### Adjusting the pressure to set the band gap of H2C9S2N2Cl2 (P-1)

This section describes a search: at which pressure does the band gap of H2C9S2N2Cl2 (P-1) come to 1.12 eV, within 0.01 eV? The calculations were done with optB86b-vdW, using VASP 6.6.1. All structures used here were first relaxed with HSE06+D3. Only the settings 0, 0.5, 1, 1.5 and 2 GPa can be computed, and the search is restricted to these values.

We start at 0 GPa and obtain 1.29 eV. Because the first run already sat at the end of the range and came out too high, every remaining setting lies on one side of it. We therefore continued with 1 GPa and obtained 1.16 eV.

Drawing a straight line through the last two results, we expect the target at about 1.31 GPa. The nearest setting we can use is 1.5 GPa, and it gives 1.15 eV. Still short of the target, though the direction is right. A run at 2 GPa gives 1.12 eV. Since this is within the tolerance, we stop here.

The table below lists all of the runs described above, in the order in which they were made.

```
pressure (GPa)	band gap (eV)
0	1.29
1	1.16
1.5	1.15
2	1.12
```